Which of 13 crystals that contain yttrium has a band gap of 1.215 eV, within 0.100 eV? To find out, the band gap is calculated with vdW-DF-C09 in SIESTA 5.4.2, one candidate at a time. The table shows the formation energy for every candidate, taken from earlier calculations.

| candidate | structure | formation energy (eV/atom) |
|---|---|---|
| YGa5N6 | Cm | −0.9110 |
| YZrHf2 | P-6m2 | 0.0786 |
| Y2Mg3Cd5 | Amm2 | −0.0764 |
| YH2F | P4/mmm | −1.6463 |
| YAl3P2N2 | Cm | −1.0585 |
| KYNb2O6 | I-42m | −2.9646 |
| YAl3PN3 | Cm | −1.3923 |
| CsYSe2 | R-3m | −1.9647 |
| YSc2Al2N5 | I4mm | −1.8830 |
| YAl3N4 | Cm | −1.5840 |
| YGaO3 | cubic perovskite | −2.8227 |
| YIn2N3 | Immm | −0.7956 |
| Y2ScAlO6 | R-3 | −3.7348 |

A pattern from earlier results for crystals that contain yttrium helps here: those whose formation energy is higher mostly have a band gap that is smaller.

Calculated first, CsYSe2 yields a band gap of 1.737 eV. The result is too high. Aiming lower, we pick a candidate with a higher formation energy, namely YAl3N4 with −1.5840 eV/atom, and obtain 2.435 eV. Contrary to the rule of thumb, YAl3N4 lands further from the target, a sign that formation energy alone does not decide the outcome. We go on. Since the result is too high, the search turns to YIn2N3, whose formation energy is higher at −0.7956 eV/atom. Its result is 0.288 eV. A straight line through the last two results puts the target at a formation energy of about −1.1360 eV/atom. Of the crystals left, YAl3P2N2 comes nearest, at −1.0585 eV/atom, and gives 0.740 eV. A straight-line estimate from the last two runs calls for a formation energy of around −1.3348 eV/atom. Next comes YAl3PN3, the nearest remaining candidate at −1.3923 eV/atom, which gives 1.228 eV. The value lies within the tolerance, which makes this crystal the answer to the search.